Which of 9 crystals of space group R3m has a Debye temperature of 547.09 K, within 10.00 K? We calculated the Debye temperature one candidate at a time with PBEsol in VASP 6.6.1.

The mean atomic mass, already known for every candidate, is listed below.

\begin{tabular}{lr}
\hline
candidate & mean atomic mass (u) \\
\hline
InCdAsTe & 107.44 \\
Sc2AlGaN4 & 30.33 \\
Al4GaSb3P2 & 60.49 \\
TaCu3SeS3 & 68.34 \\
VCu3Se3S & 63.82 \\
ZnBeTeS & 58.51 \\
Zn3CdSe3S & 72.19 \\
Al2CuAg & 56.34 \\
Ga3B2P5 & 38.57 \\
\hline
\end{tabular}

Since crystals of space group R3m with a higher mean atomic mass have mostly shown a lower Debye temperature in earlier results, the candidates are chosen with this in mind.

1. Starting with TaCu3SeS3, we obtain 266.44 K.
2. Too low, so a lower mean atomic mass was needed next. Ga3B2P5, with a mean atomic mass of 38.57 u, yields 549.15 K.

The target, 547.09 K, is thus matched within the tolerance, and the search ends with this crystal after two runs.